Using the unnamed code at the PBEsol level, I search for the strain along [110] under uniaxial stress that brings the transverse strain of Pa3Sb4 (I-43d) to 0.243 %, with a tolerance of 0.030 %. Only the settings -1, -0.5, +0.5 and +1 % could be computed, so the answer has to be chosen from among them.

I begin at +1 %, where I find −0.296 %. At this point my result was too low. It is known that a crystal that is stretched in one direction usually shrinks across it, so the next setting I chose was −0.5 %, and it yielded 0.151 %.

Drawing a straight line through the two most recent results, I place the target at about −0.81 %. The calculation at −1 %, the closest setting available, yields 0.305 %. No setting met the target. The target of 0.243 % lies between the results for −1 % and −0.5 %, which are neighbouring settings, but neither result is within the tolerance. The closest is −1 %, with 0.305 %. A linear interpolation between the two suggests the target would be reached at about −0.80 %.